For TiFe2Sn (Heusler), the biaxial strain in the (001) plane giving a strain normal to the plane of 0.752 % within 0.070 % is searched for, using PBEsol as implemented in GPAW. The settings considered here are restricted to -1, -0.5, +0.5 and +1 %.

The first run, at +0.5 %, yields −0.357 %. It is known that a crystal that is stretched in a plane usually gets thinner across it. With the current value too low, the calculation was therefore repeated at −0.5 %, which yielded 0.374 %. A linear estimate from the last two runs places the target near −1.02 %. The closest setting available is −1 %, and it yields 0.765 %. The result is therefore sufficiently close to the target of 0.752 %, and no further runs were needed.